Finding the strain along [001] under uniaxial stress that gives V3Ni2 (I4/mmm) a target volume per atom

For V3Ni2 (I4/mmm), the volume per atom should come to 12.66 Å³, within 0.01 Å³. Calculations with MEAM in LAMMPS 22 Jul 2025 determine the strain along [001] under uniaxial stress needed. Calculations are available only at the following settings: -1, 0, +1 and +2 %.

The first run, at 0 %, gives 12.62 Å³. So far the result is too low. It is known that stretching a crystal usually gives it more volume. The search therefore continues with +2 % and obtains 12.70 Å³. From the last two runs, a linear estimate gives about +1.0 %. The closest available setting, +1 %, yields 12.66 Å³. Here the result meets the tolerance, and the search ends.